# Matching a target band gap within crystals that contain calcium

Using HSE06 in VASP 6.6.1, I calculate the band gap of 13 crystals that contain calcium one at a time until one reaches 5.6 eV within 0.2 eV.

For each candidate, the formation energy from earlier calculations is:

```
candidate  structure  formation energy (eV/atom)
Ca2MgO3        P-3m1                       −2.89
Ca4H7F         P-43m                       −1.02
Ca2MgPN       P4/mmm                       −0.99
Ca8Bi3PO2       Amm2                       −1.65
CaIn2O4       spinel                       −2.09
Ca2LaRuO6       C2/m                       −2.48
Sr2CaS3        P-3m1                       −2.29
SrCa2SbN      P4/mmm                       −1.09
CaGe2O5         C2/c                       −2.20
Ca3Mg5C16       Fmmm                        0.25
CaHfN2        P4/nmm                       −1.53
CaHfN2      I4_1/amd                       −1.59
CaBr2       fluorite                       −2.19
```

The choice follows what earlier results show for crystals that contain calcium, namely that the band gap tends to fall as the formation energy rises.

The search begins with CaBr2. Its band gap is 5.1 eV. Since this falls short, the next candidate should have a lower formation energy. I choose Ca2LaRuO6, at −2.48 eV/atom, and get 2.2 eV. The rule of thumb fails for Ca2LaRuO6: its result is further from the target. So the formation energy does not settle it, and I keep searching. As the result falls short of the target, the next candidate should have a lower formation energy. Ca2MgO3, with −2.89 eV/atom, yields 5.7 eV. The result lies within the tolerance, so this crystal is the one sought.